Here I determine, with PBE calculations in the unnamed plane-wave code, the pressure at which BaTiO3 (R3m) has a minimum direct gap of 2.2 eV within 0.1 eV. I could only run the calculations at 0, 3, 6 and 12 GPa.

Starting at 6 GPa, I get 2.6 eV. The value is too high. With only one run the direction is unknown, so I try 0 GPa next, which gives 3.1 eV. A straight line through the last two runs reaches the target at about 10.8 GPa. The nearest available setting is 12 GPa, which gives 2.2 eV. That is close enough to the target of 2.2 eV, and the search ends here.